We sought the biaxial strain in the (111) plane at which the density of Ti2FeS4 (spinel) reaches 3.770 g/cm³, within 0.010 g/cm³, using PET-OMat-S calculations in UPET 0.3.1. Only the settings -1.5, 0, +1.5 and +3 % are accessible in the present set of runs.

Starting from 0 %, we obtain 3.704 g/cm³.

At this stage the result was too low. It is known that stretching a crystal usually lowers its density, so -1.5 % was chosen next, giving 3.763 g/cm³. Since this result is within the tolerance, no further runs were needed. In total, the search took two runs.